## Ni3Sn4 (C2/m): volume per atom against biaxial strain in the (100) plane

Ni3Sn4 (C2/m): vary biaxial strain in the (100) plane until the volume per atom is 17.732 Å³ (tolerance 0.020 Å³). Calculated with PET-OMat-S using UPET 0.3.1. Runs are available only at -3, -2, -1 and 0 %.

Start at 0 %. Result: 18.204 Å³. The result is too high, and stretching a crystal usually gives it more volume. That points to -2 %, which was run next and gives 17.889 Å³. Estimate by straight line: -3.0 %. Next run at -3 %: 17.741 Å³. That meets the tolerance. No further runs needed.